Aim: among 11 crystals of four elements, find one with a band gap of 5.0 eV (tolerance 0.2 eV). Each candidate is calculated in turn with r2SCAN, using VASP. The mean atomic mass of each candidate is already known:

```
candidate           mean atomic mass (u)
AlGa4InN6 (P3)                      42.1
Pd3Pt2RuSi3 (Pm)                    99.4
LaB2ClO4 (P-1)                      32.5
Cu2HgGeTe4 (I-4)                   113.8
KNa2InF6 (Fm-3m)                    31.4
LaYTi2O6 (P4/mmm)                   42.0
Al3GaInP5 (R3m)                     42.0
CuH4Cl2O2 (C2/m)                    18.9
Si2GeSn3O12 (P2)                    37.6
TiCdCu2Se4 (I-42m)                  75.4
Ba4NbInO8 (C2/m)                    63.2
```

For crystals of four elements, a higher mean atomic mass has mostly gone with a smaller band gap in earlier results. This guides the choice here. First candidate: Ba4NbInO8, band gap 2.9 eV. Too low, so next a crystal with a lower mean atomic mass: KNa2InF6 (mean atomic mass 31.4 u), which gives 5.3 eV. The last two results, joined by a straight line, meet the target at a mean atomic mass of about 35.4 u. Of the remaining crystals, Si2GeSn3O12 (37.6 u) is closest. It gives 3.1 eV. Linear estimate from the last two results: target near a mean atomic mass of 32.2 u. Closest remaining candidate is LaB2ClO4 (32.5 u). Result: 5.1 eV. This crystal meets the target of 5.0 eV. Search ended after four runs.